The question addressed here is at which share of Sc replaced by Mn the maximum atomic spin moment of ScS (rock salt) equals 4.294 μB to within 0.010 μB. Calculations with r2SCAN in GPAW 26.7.0 are used to answer it. The available runs are restricted to the settings 25, 50, 75 and 100 %.

A first calculation at 25 % gives 4.129 μB. Because the initial run was made at the extreme setting and its value was too low, the search could continue in one direction only. At 75 % the value is 4.290 μB. With this result the target of 4.294 μB is met within the tolerance, and the search ends.